To establish the biaxial strain in the (11-20) plane that gives SiGe (P-3m1) a maximum zone-centre phonon frequency without LO shift of 419 cm⁻¹ (tolerance 1 cm⁻¹), a series of GFN1-xTB calculations was performed with tblite 0.8.0. Runs are available at 0, +0.8, +1.6 and +2.4 % and at no other settings.

The first calculation, at +0.8 %, gave 431 cm⁻¹. With the value too high and only one run available, the direction was uncertain, so a second calculation was carried out at +2.4 %. It gave 419 cm⁻¹. With this value inside the tolerance, the search was concluded.